The question is at which biaxial strain in its plane the film height of WMoSe4 (single layer) reaches 3.371 Å, to within 0.004 Å. We answer it by calculation with GFN1-xTB in tblite. The calculations are limited to a fixed set of settings, namely -2, -1, 0, +1 and +2 %, and no values in between are available.

At +2 %, the starting point, the result is 3.321 Å. The first run used a setting at one end of the available range, and its value came out too low. Only settings on one side remain, so the next run uses +1 %. It gives 3.340 Å. Treating the last two runs as lying on a straight line, the target falls at about -0.6 %. At -1 %, the nearest available setting, we find 3.381 Å. The target lies between the results at -1 % and +1 %, so we try 0 %, which lies between them. It gives 3.360 Å. No available setting meets the tolerance. The target of 3.371 Å lies between the results for the neighbouring settings -1 % and 0 %, yet both miss it by too much. The nearest is -1 %, with 3.381 Å, and linear interpolation places the target at roughly -0.5 %.